Search among crystals of two elements for a given elastic constant C11

Which of 14 crystals of two elements has an elastic constant C11 of 60.67 GPa, within 9.00 GPa? The elastic constant C11 is calculated for one candidate at a time with MACE-MPA-0 in MACE. The following table gives, for each candidate, the mean nearest-neighbour distance as found in earlier calculations.

| candidate | mean nearest-neighbour distance (Å) |
|---|---|
| LaPb3 (Cu3Au type) | 3.506 |
| Al5Co (R-3c) | 2.712 |
| TiMo2 (CdI2 type) | 2.712 |
| TiZn3 (Cu3Au type) | 2.779 |
| Pd5Sn (R32) | 2.821 |
| ZrN (rock salt) | 2.305 |
| NbSi2 (I4/mmm) | 2.687 |
| NbAu (P4/nmm) | 2.870 |
| Fe5Ni (R-3m) | 2.366 |
| CsHg2 (cubic Laves) | 3.652 |
| AuSn (NiAs type) | 2.868 |
| TaCu (R-3m) | 2.776 |
| TaCu (WC type) | 2.767 |
| Ni7Cu (Fm-3m) | 2.498 |

In earlier results for crystals of two elements, those with a larger mean nearest-neighbour distance have mostly shown a lower elastic constant C11. The search makes use of this.

1. Starting with AuSn, one obtains 90.94 GPa.
2. The value lies above the target, so NbAu, whose mean nearest-neighbour distance of 2.870 Å is larger, is calculated next, giving 190.07 GPa.
3. With NbAu, the search moves away from the target despite the rule of thumb, indicating that more than the mean nearest-neighbour distance matters. With the result above the target, LaPb3 follows, having a mean nearest-neighbour distance of 3.506 Å, which is larger. Its result is 66.75 GPa.

As the value meets the target of 60.67 GPa within the tolerance, the search ends with this crystal.